The question is which of 14 crystals of four elements has a density of 4.22 g/cm³, within 0.20 g/cm³. The density is calculated with PET-OMat-S in UPET, one candidate at a time.

Known mean atomic masses of the candidates:

| candidate | mean atomic mass (u) |
|---|---|
| KEuAl2Au2 (Cm) | 106 |
| Ni4CuAgSn2 (P4/mmm) | 80 |
| Al4Co2NiIr (P4/mmm) | 60 |
| Pd2Ir3RuSi3 (Amm2) | 108 |
| YBi2ClO4 (P4/mmm) | 76 |
| La2FeCoO6 (P-1) | 49 |
| CaCuGeSe3 (P-6) | 69 |
| Li4InAgSi2 (R-3m) | 38 |
| Hf2Si3GeN8 (Pm) | 45 |
| NbWSi3Ge (Amm2) | 72 |
| PtIr2RuSi8 (Pmm2) | 75 |
| ZrTiSi3Ge (C222) | 49 |
| HfNbPC (P4/mmm) | 79 |
| Al5In3P4N4 (Cm) | 41 |

Earlier results for crystals of four elements show a trend. Those with a higher mean atomic mass mostly have a higher density. This guides the choice of candidates. Run 1: CaCuGeSe3. Result: 4.77 g/cm³. Too high. The next pick is Al4Co2NiIr, whose mean atomic mass is lower, at 60 u. It gives 8.02 g/cm³. Al4Co2NiIr did not bring the result closer. The mean atomic mass is only a rough guide. Since the value is too high, Li4InAgSi2 follows. Its mean atomic mass of 38 u is lower. The calculation gives 4.10 g/cm³. The tolerance is met. This crystal is the result of the search.